Finding a crystal with a set Debye temperature among crystals that contain manganese

In this section I try to find which of 11 crystals that contain manganese has a Debye temperature of 379.67 K to within 6.00 K, calculating the Debye temperature of one candidate after another with SevenNet-0 in SevenNet 0.13.0. The volume per atom of each candidate is already known from earlier calculations and is listed in the table below.

<table>
<tr><th>candidate</th><th>structure</th><th>volume per atom (Å³)</th></tr>
<tr><td>MnInNiRh</td><td>Pmmm</td><td>14.970</td></tr>
<tr><td>MnPbSe2</td><td>I4_1/amd</td><td>24.741</td></tr>
<tr><td>CsMnH3</td><td>cubic perovskite</td><td>13.633</td></tr>
<tr><td>MnCo2Ni</td><td>P3m1</td><td>10.585</td></tr>
<tr><td>MnCo2Pd5</td><td>Cmmm</td><td>14.284</td></tr>
<tr><td>Mn2NiIr</td><td>C2/m</td><td>11.560</td></tr>
<tr><td>MnFeCo2Pt4</td><td>Pmm2</td><td>13.834</td></tr>
<tr><td>MnFe3Co2</td><td>P-3m1</td><td>10.789</td></tr>
<tr><td>MnCoNiPd</td><td>Pmm2</td><td>12.609</td></tr>
<tr><td>KMnF3</td><td>cubic perovskite</td><td>15.500</td></tr>
<tr><td>MgMnS2</td><td>R3m</td><td>22.573</td></tr>
</table>

The choice of candidates was guided by earlier results for crystals that contain manganese, which show that those with a larger volume per atom mostly have a lower Debye temperature.

I started with MnCo2Pd5, and its Debye temperature comes out as 260.91 K. This is too low, so the next candidate should have a smaller volume per atom: MnCo2Ni, with a volume per atom of 10.585 Å³, which gives 459.79 K. From a linear estimate based on the last two results, the target lies at a volume per atom of about 12.075 Å³. I therefore chose Mn2NiIr, the nearest remaining candidate with 11.560 Å³, which gives 350.34 K. A linear estimate from the last two results places the target near a volume per atom of 11.299 Å³. Among the candidates left, MnFe3Co2 is closest at 10.789 Å³, and its result is 382.83 K. That is within the tolerance, which identifies this crystal as the one being searched for.